Which of these 9 crystals that contain tellurium has a bulk modulus of 30.73 GPa, within 2.00 GPa? Each candidate is calculated in turn, with MACE-MPA-0 in MACE.

From earlier calculations, the volume per atom is known for every candidate. It is listed below.

```
candidate          volume per atom (Å³)
Ge3TeSeS (Cm)                    25.141
TiTeO4 (Cmmm)                    12.560
Zn5Te2SeS2 (C222)                24.532
MgZn2CdTe4 (Cm)                  32.776
BiSb3Te4Se2 (Cm)                 33.474
MgZn5TeS5 (P3m1)                 22.055
Zn3Te2Se (P-3m1)                 22.281
Zn3HgTeS3 (Cm)                   23.934
FeTeS (P2_1/c)                   16.504
```

Among crystals that contain tellurium, earlier results link the two properties. When the volume per atom is larger, the bulk modulus is mostly lower. The choice follows this.

FeTeS is calculated first. It gives 92.64 GPa. The last result is too high. So a crystal with a larger volume per atom is next: Zn5Te2SeS2, with 24.532 Å³. It gives 51.96 GPa. The result is above the target. So the next pick is Ge3TeSeS, with a larger volume per atom of 25.141 Å³. It gives 30.39 GPa. The result is within the tolerance. The search ends with this crystal.